At which biaxial strain in its plane does the electron affinity of SnS2 (single layer) reach 5.26 eV, within 0.01 eV? We answer this with r2SCAN calculations in GPAW. Only a fixed set of settings can be used. These are 0, +1, +2 and +3 %.

The first run, at 0 %, gives 5.15 eV. The first run already sat at an end of the range and came out too low. So the search can only move in one direction. We try +2 % next. It gives 5.26 eV. We have reached the target. The setting is +2 %, and the value is 5.26 eV.